Which thickness of a film with (11-20) faces brings the mean nearest-neighbour distance of CoPt (WC type) to 2.570 Å, within 0.001 Å, was established by successive MEAM calculations with LAMMPS 22 Jul 2025. Only the settings 5.4, 6.7, 8 and 9.4 Å can be examined, as the runs are restricted to these values.

At 9.4 Å, the initial run yields 2.583 Å.

With the first run placed at one end of the range of settings and its result too high, the remaining candidates all lay on one side, and the following run, at 6.7 Å, gave 2.566 Å.

With the target enclosed by the runs at 6.7 Å and 9.4 Å, the search continues at 8 Å, where the value is 2.569 Å.

That result falls within the tolerance, which brought the search to an end.

The following table gathers all of the runs described above, arranged in the order in which they were made.

| thickness (Å) | mean nearest-neighbour distance (Å) |
|---|---|
| 9.4 | 2.583 |
| 6.7 | 2.566 |
| 8 | 2.569 |